To find the strain along [0001] under uniaxial stress giving SiGe5Sn2 (P3m1) a volume per atom of 26.13 Å³ (tolerance 0.01 Å³), a series of GFN1-xTB calculations was run in tblite. Calculations are available only at the following settings: 0, +0.75, +1.5 and +2.25 %.

At 0 %, the calculated value is 25.96 Å³. Given that the present value is too low and that stretching a crystal usually gives it more volume, the appropriate next setting is +1.5 %. It gives 26.13 Å³. This meets the target of 26.13 Å³ within the tolerance, and the search stops here.